This search asks which biaxial strain in the (0001) plane gives ZnCd5O6 (P-3m1) a volume per atom of 12.259 Å³, to within 0.020 Å³. Each step is a PBEsol+D3 calculation in SIESTA 5.4.2. Each candidate setting must come from this list: 0, +1.5, +3 and +4.5 %.

The first run, at +3 %, gives 12.612 Å³. The value so far is too high. Since stretching a crystal usually gives it more volume, the next run moves to 0 %, which gives 12.269 Å³. The value falls inside the tolerance around the target, which ends the search after two runs.